### Volume per atom of SrGeO3 (cubic perovskite) as a function of biaxial strain in the (111) plane

Aim: find the biaxial strain in the (111) plane at which SrGeO3 (cubic perovskite) has a volume per atom of 10.43 Å³, within 0.03 Å³. Method: r2SCAN, run in VASP. The available settings are -3.6, -2.4, -1.2 and 0 %, and no others.

First run at -2.4 %: the result is 10.64 Å³.

So far the result is too high. It is known that stretching a crystal usually gives it more volume. The search therefore moves to -3.6 %, which gives 10.44 Å³.

The result is within the tolerance. The search is complete after two runs.